## A worked search: the effective electron mass of crystals of space group C2/m that contain chlorine

In this example we had 11 crystals of space group C2/m that contain chlorine and wanted to find one with an effective electron mass of 0.70 mₑ, within 0.01 mₑ. We calculated the effective electron mass with PBE+D3(BJ) in VASP 6.6.1, one candidate at a time.

Earlier calculations had given us the band gap for each candidate. The table below lists them.

| candidate | band gap (eV) |
|---|---|
| ZnCd3Cl8 | 3.52 |
| Mg2BrCl3 | 5.19 |
| TaCl4 | 1.07 |
| CdHgCl4 | 2.31 |
| MgCdCl4 | 3.90 |
| CuBiCl4 | 0.66 |
| Mg2CdCl6 | 4.17 |
| AlAuCl4 | 1.46 |
| ZnCd2Cl6 | 3.55 |
| CuAsCl4 | 0.33 |
| Mg2ZnCl6 | 4.65 |

Among crystals of space group C2/m that contain chlorine, a larger band gap had mostly gone together with a smaller effective electron mass in earlier results. This pattern helped us decide which candidate to try.

The search started with ZnCd3Cl8. The calculation gave 0.38 mₑ.

The result was below the target. We therefore picked CdHgCl4, with a smaller band gap of 2.31 eV, and got 0.42 mₑ.

We were below the target. Following the rule of thumb, we tried AlAuCl4, whose band gap of 1.46 eV is smaller. The result was 0.49 mₑ.

Too low. We moved to a crystal with a smaller band gap and chose CuBiCl4, at 0.66 eV. Its result was 0.70 mₑ.

This crystal met the target of 0.70 mₑ within the tolerance, so we stopped.